We want to find the pressure at which H6C14SN2OF2 (P-1) has a change in volume per atom of -14.565 %, give or take 0.500 %. The runs use r2SCAN+D4 in the unnamed plane-wave code. For this question the available settings are 1, 2, 3 and 4 GPa. Intermediate values cannot be run.

The first run, at 1 GPa, gives -6.233 %.

Because the first run already sat at the end of the range and came out too high, every remaining setting lies on one side of it. We therefore continued with 3 GPa and obtained -13.088 %.

We need to go further in the same direction, and 4 GPa gives -15.431 %.

Neither 3 GPa nor 4 GPa gives a result within the tolerance, although the target of -14.565 % lies between them and they are adjacent among the available settings. The closer of the two is 4 GPa, with -15.431 %. Drawing a straight line between their results gives an estimate of about 3.6 GPa for the target.